### Finding a suitable formation energy among crystals of the NiAs type that contain tellurium

One by one, 8 crystals of the NiAs type that contain tellurium are calculated with LDA in CP2K, with the goal of finding a formation energy of -0.8148 eV/atom within 0.0300 eV/atom. The mean nearest-neighbour distance of every candidate is already known from earlier calculations and is collected below.

| candidate | mean nearest-neighbour distance (Å) |
|---|---|
| ZrTe | 2.89 |
| TiTe | 2.75 |
| FeTe | 2.57 |
| CoTe | 2.58 |
| MnTe | 2.78 |
| ZnTe | 2.82 |
| CuTe | 2.68 |
| NiTe | 2.60 |

Earlier results for crystals of the NiAs type that contain tellurium show that those with a larger mean nearest-neighbour distance mostly have a lower formation energy. This trend guides the choice among the candidates.

The search starts with MnTe, whose formation energy is found to be -0.0284 eV/atom.

This is too high, so a crystal with a larger mean nearest-neighbour distance is chosen next: ZrTe, with a mean nearest-neighbour distance of 2.89 Å. It gives -0.9459 eV/atom.

Being below the target, this result leads us to ZnTe, which has a smaller mean nearest-neighbour distance of 2.82 Å. The calculation returns -0.1418 eV/atom.

After three runs, the search closes without finding the crystal it was looking for. Judging from the results and the guiding rule, that crystal should have a mean nearest-neighbour distance somewhere between 2.82 Å and 2.89 Å, yet no remaining candidate lies in this interval. The nearest value obtained was -0.9459 eV/atom, for ZrTe.